Finding a target electron affinity among films with (110) faces

Among 9 films with (110) faces, we look for one that reaches an electron affinity of 2.050 eV, within 0.060 eV, calculating each candidate with LDA in VASP. The table below lists the band gap of every candidate, taken from earlier calculations.

```
candidate       crystal structure                     film  band gap (eV)
Si2N2O(110)                Cmc2_1                    9.3 Å          3.600
AlAs(110)             zinc blende                   10.1 Å          0.717
TiO2(110)                I4_1/amd                    6.6 Å          2.151
Cs2NaScF6(110)              Fm-3m                    9.1 Å          6.009
In5Bi2Sb3(110)                  –  11 Å, Bi at the surface          0.412
AlP(110)              zinc blende                    7.8 Å          1.319
ZnGeAs2(110)                I-42d                    7.9 Å          0.287
In3Sb2P(110)                    –   14 Å, P at the surface          0.290
Sc2Si2O7(110)                C2/m                   10.1 Å          4.255
```

The choice follows a trend from earlier results for films with (110) faces: those with a larger band gap mostly have a smaller electron affinity. The search starts with In3Sb2P(110), whose electron affinity comes out as 4.573 eV. The result lies above the target. We therefore turn to Cs2NaScF6(110), whose band gap of 6.009 eV is larger, and obtain 2.038 eV. The crystal thus fulfils the condition, and the search ends after two runs.